Which of 11 crystals that contain lanthanum has a density of states near the Fermi level of 0.271 states/eV per atom, within 0.020 states/eV per atom? We calculate the density of states near the Fermi level for one candidate at a time with LDA in FLEUR. The geometries come from an earlier relaxation with r2SCAN.

We already have the mean atomic mass for all candidates. The table lists it.

| candidate | structure | mean atomic mass (u) |
|---|---|---|
| LaAl2FeO6 | P4/mmm | 34 |
| LaHg2 | P6/mmm | 180 |
| La2InNi2 | P4/mbm | 102 |
| LaCuO3 | R-3c | 50 |
| LaIrP | I4_1md | 121 |
| LaInN2 | P4/mmm | 70 |
| NaLaTa2O6 | Fm-3m | 62 |
| LaMg3 | Fm-3m | 53 |
| La2AlRuO6 | R-3 | 50 |
| LaGa5Co | P4/mmm | 78 |
| Sr2LaZrO6 | Fm-3m | 50 |

In crystals that contain lanthanum, a higher mean atomic mass tends to come with a higher density of states near the Fermi level. Earlier results show this, and it steers the next pick.

The first candidate is La2InNi2. Its density of states near the Fermi level comes out as 0.694 states/eV per atom.

Since the value is too high, the next candidate has a lower mean atomic mass. That is LaAl2FeO6, with 34 u. Its result is 0.129 states/eV per atom.

Since the value is too low, the next candidate has a higher mean atomic mass. That is NaLaTa2O6, with 62 u. Its result is 0.290 states/eV per atom.

This is the crystal we looked for.